Among 10 films that contain oxygen, a crystal with an electron affinity of 6.125 eV, within 0.200 eV, is sought. Each electron affinity comes from a revTPSS calculation in VASP, done one candidate after another. PBEsol was used beforehand to relax the crystal structures.

Values of the band gap from earlier calculations are collected below for all candidates.

| candidate | crystal structure | film | band gap (eV) |
|---|---|---|---|
| GeO2(001) | rutile | 4.3 Å | 0.786 |
| SnO2(001) | rutile | 4.8 Å | 0.690 |
| LaSO(110) | Cmce | 8.0 Å | 2.161 |
| TiO2(100) | Pbcn | 9.1 Å | 2.552 |
| Ba2Mn2Se2OF2(100) | I4/mmm | 4.2 Å | 0.813 |
| NaClO3(001) | P2_1/m | 6.2 Å | 5.685 |
| LiNbO3(11-20) | R3c | 10.3 Å | 3.186 |
| MgSnO3(0001) | R-3 | 18.8 Å | 2.995 |
| ZnSn2O5(001) | Cmcm | 15.4 Å | 0.935 |
| YTaO4(010) | P2_1/c | 4.9 Å | 4.540 |

Guiding the choice here is a trend from earlier results for films that contain oxygen, in which a larger band gap mostly comes with a smaller electron affinity.

NaClO3(001) is the first candidate. Its electron affinity is 1.090 eV.

Too low. Next comes GeO2(001), whose band gap is smaller at 0.786 eV, and it gives 6.150 eV.

That value lies within the tolerance, and the search among crystals ends here after two runs.